### Pressure as a means of setting the lattice parameter a of Y5Ge3 (P6_3/mcm)

The aim is to find, by calculation with PET-OMat-S in UPET, the pressure for which the lattice parameter a of Y5Ge3 (P6_3/mcm) equals 8.42 Å within 0.01 Å. Calculations are available at 0, 1.5, 3 and 6 GPa and at no other settings.

At 6 GPa, the starting point, the result is 8.34 Å. It is known that pressure usually shortens the lattice parameters. Given a value that is too low, the search turns to 1.5 GPa, where the result is 8.47 Å. A straight line through the last two runs reaches the target at about 3.2 GPa. The nearest available setting is 3 GPa, which gives 8.42 Å. Here the result agrees with the target of 8.42 Å to within the tolerance, and the search closes after three runs.